A series of PBE calculations with GPAW was used to identify the biaxial strain in the (001) plane at which the Fermi velocity of NbVP2 (Imm2) comes to 2.699 ×10⁵ m/s, within 0.008 ×10⁵ m/s. Calculations are available only at the following settings: -4.5, -3, -1.5 and 0 %.

We began at 0 %, which yields 2.460 ×10⁵ m/s.

The first run used the extreme setting and returned a value that was too low. This left settings on a single side of it, of which −1.5 % was tried next. The result was 2.590 ×10⁵ m/s.

Drawing a straight line through the two most recent runs gives an estimate of about −2.8 %. The nearest setting available is −3 %, which yields 2.681 ×10⁵ m/s.

The previous change moved the value toward the target without reaching it. Proceeding further, to −4.5 %, yields 2.700 ×10⁵ m/s.

With the target of 2.699 ×10⁵ m/s reproduced within the tolerance, the search is complete.

Interpolation between the calculated points places the exact value of 2.699 ×10⁵ m/s near −4.42 %.